We are looking for a band gap of 3.3 eV, within 0.2 eV, among 14 crystals that contain titanium. The band gap is calculated for one crystal at a time, with HSE06 in VASP 6.6.1. Keep in mind that the geometries come from an earlier relaxation with r2SCAN. We already know the mean atomic mass of every candidate, as listed below.

| candidate | mean atomic mass (u) |
|---|---|
| ZrTiO4 (Pmmm) | 33.85 |
| K2TiAg2Te4 (P4_2/mcm) | 94.69 |
| TiPt (R-3m) | 121.47 |
| Sr2HfTiO6 (Pmm2) | 49.76 |
| Ba2TiTaO6 (Fm-3m) | 59.95 |
| Ti2TaNbO8 (Pmmm) | 41.47 |
| TiO2 (C2/m) | 26.62 |
| Zr2HfTiO8 (C222) | 44.73 |
| ZrTiSn2O6 (Pmm2) | 47.25 |
| Sr2TiPbO6 (P4/mmm) | 52.63 |
| Ti3SiO8 (Pm) | 24.97 |
| Sr2HfTiO6 (Fm-3m) | 49.76 |
| TiSi3O8 (Cmmm) | 21.68 |
| ZrTi2Pb3O9 (Cm) | 63.50 |

Among crystals that contain titanium, a higher mean atomic mass has mostly gone with a smaller band gap in earlier results, which tells us where to look.

As a first try we take Sr2HfTiO6 (Fm-3m). The calculated band gap is 4.1 eV. That's above the target. Next is ZrTi2Pb3O9, whose mean atomic mass is higher at 63.50 u, and it gives 3.4 eV. That matches the target of 3.3 eV, so the search ends with this crystal.